Finding the biaxial strain in the (110) plane that gives KTaO3 (cubic perovskite) a target in-plane stress

The aim here is to find the biaxial strain in the (110) plane at which KTaO3 (cubic perovskite) has an in-plane stress of −4.2 GPa, within 0.8 GPa, using PBEsol calculations in VASP 6.6.1. Calculations can be carried out only at -2, -1, +1 and +2 %, so any answer is restricted to these settings.

A first calculation at +2 % returns 7.5 GPa. At this point the result is too high. It is known that more stretching needs more tensile stress, so the search moves to +1 %, obtaining 3.9 GPa. A straight line through the last two runs reaches the target at about −1.2 %. The nearest available setting is −1 %, which gives −4.2 GPa. That is within the tolerance of the target value, and no further runs are needed.